Among 9 crystals of space group P4/mmm, one with a density of 5.66 g/cm³, within 0.30 g/cm³, is sought. Calculations use SevenNet-l3i5 in SevenNet, one candidate per run.

The table below gives the mean atomic mass of every candidate, which is known beforehand.

| candidate | mean atomic mass (u) |
|---|---|
| KFeBr4 | 69 |
| Co2RuMo | 79 |
| Ni5SiAs | 57 |
| Sr2TiSnO6 | 44 |
| GePbSeS | 98 |
| ZrTiO4 | 34 |
| Mg6TeSe2S3 | 44 |
| ZnPt | 130 |
| KGdRu2O6 | 49 |

Guide for crystals of space group P4/mmm: a higher mean atomic mass mostly means a higher density, according to earlier results.

First run: ZnPt, giving 14.74 g/cm³. To bring the value down, a crystal with a lower mean atomic mass is taken: KGdRu2O6, at 49 u. Its result is 6.64 g/cm³. Since the value exceeds the target, Sr2TiSnO6 is chosen next for its lower mean atomic mass of 44 u. Result: 5.56 g/cm³. This is the crystal sought, and the search ends.